## RbBr (rock salt): solving for the strain along [001] under uniaxial stress at a wanted density

Question: at what strain along [001] under uniaxial stress does the density of RbBr (rock salt) reach 3.48 g/cm³, within 0.01 g/cm³? I answered this with r2SCAN+D3(BJ) calculations in GPAW. The setting can only take the values -3, -2, -1 and 0 %.

I began at 0 % and got 3.40 g/cm³. The value so far is too low. Since stretching a crystal usually lowers its density, the next setting to try is −2 %, which gives 3.45 g/cm³. Fitting a line through the last two results puts the target near −3.2 %. I ran the nearest setting, −3 %: 3.48 g/cm³. That is close enough to 3.48 g/cm³ to be within the tolerance, so no further runs are needed.

Below is the complete record of runs, in chronological order.

```
strain (%),density (g/cm³)
0,3.40
-2,3.45
-3,3.48
```